Problem: 12 films with (001) faces are candidates for an ionisation energy of 7.32 eV, within 0.10 eV. We calculate them one by one with HSE06@PBE in GPAW 26.7.0. Structures: relaxed with PBEsol before the calculations reported here.

Start from band gap, known for each candidate from earlier calculations.

\begin{tabular}{lrrr}
\hline
candidate & crystal structure & film & band gap (eV) \\
\hline
MoPbO4(001) & I4\_1/a & 6.0 Å & 4.4 \\
AlGaO3(001) & C2/m & 11.1 Å & 3.7 \\
ZnSiO3(001) & C2/m & 11.0 Å & 4.8 \\
HfGeO4(001) & I4\_1/a & 10.5 Å & 5.6 \\
KBrO4(001) & I4\_1/a & 13.0 Å & 5.2 \\
MgSiO3(001) & C2/c & 7.4 Å & 4.9 \\
LiI(001) & rock salt & 11.8 Å & 5.2 \\
HfSO(001) & P2\_13 & 5.6 Å & 3.8 \\
ZrSO(001) & P2\_13 & 11.4 Å & 3.2 \\
Bi2Se3(001) & Pnma & 11.4 Å & 1.6 \\
LiGaO2(001) & P4\_12\_12 & 4.8 Å & 4.2 \\
SiGe(001) & C2/c & 11.1 Å, H-capped & 1.7 \\
\hline
\end{tabular}

Earlier results for films with (001) faces show that a larger band gap mostly goes with a higher ionisation energy. This guides the choice.

First, MoPbO4(001). Its ionisation energy comes out as 7.88 eV.

To bring the value down, we choose a smaller band gap. HfSO(001) has 3.8 eV and gives 6.38 eV.

By a straight line through the last two points, the target needs a band gap near 4.2 eV. LiGaO2(001), with 4.2 eV, is closest among the rest and yields 7.40 eV.

Its value matches 7.32 eV within the tolerance, so this is the crystal looked for.